Task: among 16 crystals of space group C2, find one with a maximum zone-centre phonon frequency without LO shift of 475.0 cm⁻¹ ± 30.0 cm⁻¹. Each candidate is calculated separately with SevenNet-l3i5 in SevenNet.

Previous calculations provide the volume per atom for each candidate, shown in the table.

| candidate | volume per atom (Å³) |
|---|---|
| Ga3In2Sb5 | 32.300 |
| Si5Ge6Pb | 23.342 |
| YSc4GaN6 | 11.898 |
| AlFeN2O8 | 10.948 |
| Si4Se7S | 26.977 |
| Al3BiAs2O12 | 15.166 |
| Si3Ge2SnN8 | 11.324 |
| YTiTa2O8 | 11.919 |
| CaZn2O3 | 13.985 |
| LuScSi2O7 | 12.226 |
| TaNb5Al4Mo6 | 16.503 |
| MgHfTa2O8 | 11.333 |
| Mg3Si2GeP6 | 21.721 |
| B3SbO6 | 11.772 |
| LaScSi2O7 | 13.081 |
| Sn4Se7S | 33.987 |

Among crystals of space group C2, a larger volume per atom has mostly gone with a lower maximum zone-centre phonon frequency without LO shift in earlier results, and the search uses this. First run: Si5Ge6Pb, giving 347.2 cm⁻¹. Since that is too low, Mg3Si2GeP6, with a smaller volume per atom of 21.721 Å³, is next. Result: 437.0 cm⁻¹. The value falls short of the target, so the next candidate has a smaller volume per atom. TaNb5Al4Mo6, at 16.503 Å³, gives 327.9 cm⁻¹. With TaNb5Al4Mo6 the result moved the wrong way, which shows that the volume per atom does not account for everything. Since that is too low, CaZn2O3, with a smaller volume per atom of 13.985 Å³, is next. Result: 494.4 cm⁻¹. This crystal matches the target value 475.0 cm⁻¹, so the search stops after four runs.